I looked for an effective electron mass of 1.289 mₑ, within 0.040 mₑ, among 10 crystals of four elements. Each candidate was calculated in turn, using PBE in CP2K.

These are the band gaps from earlier calculations, one per candidate.

| candidate | band gap (eV) |
|---|---|
| Li2NbAgS4 (P-42m) | 2.138 |
| Sr2HfPbO6 (I4/m) | 2.197 |
| AlGaN2O8 (C2) | 4.070 |
| YSc2AlN4 (P2/m) | 0.300 |
| ZnCdHg4Te6 (C2) | 0.622 |
| MgCd5Te5Se (Cm) | 0.763 |
| HfCd4SnO8 (P2/m) | 0.842 |
| YScGa2N4 (Cm) | 1.261 |
| RbCaScN2 (P-4m2) | 1.167 |
| LaYBr3Cl3 (P3) | 3.568 |

For crystals of four elements, earlier results show a clear trend. A larger band gap usually means a larger effective electron mass. So I picked candidates with that in mind.

I started with RbCaScN2, which gave 0.416 mₑ.

The value was too low, so the next candidate needed a larger band gap. LaYBr3Cl3 has 3.568 eV. Its result was 1.312 mₑ.

This one fits, so I stopped here.